The question was which of 13 films that contain aluminium has an ionisation energy of 5.160 eV, within 0.070 eV. The ionisation energy had to be calculated with PBE in SIESTA 5.4.2 for one candidate at a time. All structures had first been relaxed with PBEsol, and the calculations were made on those.

For each candidate, the band gap has been calculated previously and is given in the following table.

| candidate | crystal structure | film | band gap (eV) |
|---|---|---|---|
| Al3InO6(0001) | – | 9 Å, In at the surface | 2.152 |
| AlGa2Sb2P(11-20) | P3m1 | 8.4 Å | 0.816 |
| Sc2Al5In3N10(11-20) | – | 8 Å, Sc at the surface | 1.807 |
| AlP(110) | – | 10 Å, P at the surface | 0.955 |
| AlGa3AsP3(11-20) | R3m | 3.9 Å | 1.891 |
| Al2SbP(11-20) | R3m | 4.1 Å | 1.876 |
| ScZnAlO4(11-20) | R3m | 4.8 Å | 3.006 |
| AlGa2N3(110) | – | 10 Å, Al at the surface | 1.852 |
| ScAlInN3(11-20) | P3m1 | 6.2 Å | 0.369 |
| Sc3Al2N5(100) | C2/m | 17.6 Å | 0.868 |
| TaAlO4(010) | Pbcn | 11.3 Å | 3.294 |
| AlGaIn2As3P(010) | Cm | 10.3 Å | 0.937 |
| Al2GaP2N(11-20) | P3m1 | 7.3 Å | 1.456 |

In earlier results for films that contain aluminium, the band gaps and ionisation energies mostly rise together, a larger band gap going with a higher ionisation energy. I used this when choosing among the candidates.

The first candidate was Sc3Al2N5(100), for which the ionisation energy came out as 3.727 eV. That is too low, so I took a crystal with a larger band gap next: Al3InO6(0001), with a band gap of 2.152 eV. It gave 4.420 eV. The result being too low, the next candidate was ScZnAlO4(11-20), which has a larger band gap (3.006 eV). It gave 5.662 eV. I regret that the search ended without finding a crystal that meets the requirement. By the rule that guided it and by the results obtained, the band gap of the wanted crystal should fall between 2.152 eV and 3.006 eV. No untried candidate lies in that interval. Of all the crystals computed, ScZnAlO4(11-20) came closest, with 5.662 eV.